Searching among crystals of 5 elements for a crystal with a chosen formation energy

The aim is to find which of 10 crystals of 5 elements has a formation energy of -0.114 eV/atom, within 0.010 eV/atom, calculating one candidate at a time with PBE+D3(BJ) in GPAW 26.7.0.

Below, each candidate is listed with its known mean atomic mass.

| candidate | structure | mean atomic mass (u) |
|---|---|---|
| In3Sb3Te4SeS4 | Cm | 95.2 |
| Bi4Sb3AsTe6Se6 | Pm | 125.8 |
| AlGa2In9Te3Se9 | P31m | 95.6 |
| Al5Ga3Te2Se3S3 | P3m1 | 58.3 |
| Ga2In2TeSeS2 | P3 | 80.0 |
| BiSb2AsTe5Se | Cm | 124.4 |
| Bi4Sb4Te5SeS6 | Pm | 111.6 |
| ScBi2SbTe4Se2 | Pm | 125.3 |
| BiSb3Te3Se2S | Cm | 114.7 |
| TaNbW2SeS7 | Pm | 78.7 |

Guiding the choice is a rule from earlier results for crystals of 5 elements: a higher mean atomic mass mostly comes with a higher formation energy.

1. The first candidate is In3Sb3Te4SeS4, with a formation energy of -0.340 eV/atom.
2. Too low. Next is BiSb3Te3Se2S, whose mean atomic mass of 114.7 u is higher, with a result of -0.216 eV/atom.
3. Since the result is too low, BiSb2AsTe5Se is chosen next for its higher mean atomic mass of 124.4 u, and it gives -0.109 eV/atom.

That matches -0.114 eV/atom closely enough, so the search stops after three runs.